Which of 9 crystals of space group I-4 has a band gap of 6.28 eV, within 0.20 eV? Calculations with B3LYP in VASP answer this, one candidate at a time. The crystal structures used here had been relaxed beforehand with PBEsol. The table below lists the mean atomic mass, already known, for each of the candidates.

```
candidate   mean atomic mass (u)
ZnGaInTe4                  108.6
BeTeO4                      33.4
ZnIn2Te4                   115.1
BeSeO4                      25.3
ZrSiGePbO8                  43.9
ZnGa2Te4                   102.2
Ca2WMoO8                    40.7
BeSO4                       17.5
Zr2SiGeO8                   34.3
```

Earlier results for crystals of space group I-4 show that those with a higher mean atomic mass mostly have a smaller band gap. This guides the choice among the candidates. The search starts with Ca2WMoO8, and the result is 5.33 eV. This is too low, so a crystal with a lower mean atomic mass comes next: BeSeO4, whose mean atomic mass is 25.3 u. It gives 6.38 eV. That agrees with 6.28 eV within the tolerance, so this crystal is the one we were looking for.